The task is to determine at which biaxial strain in the (0001) plane the volume per atom of Ba2TlPCl2 (P-6m2) comes to 34.7 Å³ within 0.1 Å³. Each run is an MS2 calculation in GPAW. The setting cannot be varied freely here, because results can be obtained at 0, +1.5, +3 and +4.5 % and at no other values.

Our first run is made at +3 %, and it gives 36.2 Å³. So far the value is too high. Since stretching a crystal usually gives it more volume, the next setting should lie on the side that corrects this, and we therefore try +1.5 %, which gives 35.4 Å³.

Drawing a straight line through the last two results, we expect the target near +0.2 %. We therefore run at 0 %, the closest setting available, and obtain 34.7 Å³. The result is within the tolerance of the target, so we stop here, having made three runs.